The aim is to find the thickness of a film with (0001) faces at which Y2O3 (R-3c) has a mean nearest-neighbour distance of 2.156 Å, to within 0.002 Å. Calculations were carried out with PBEsol in Quantum ESPRESSO. Only the following settings can be computed: 7.5, 10, 12.4 and 14.9 Å.

The first run, at 7.5 Å, gives 2.145 Å.

With the first run at the outermost setting and its value too low, only settings on the opposite side are left to consider. The next run, at 10 Å, gives 2.157 Å.

This value meets the target within the tolerance, and the search is therefore complete.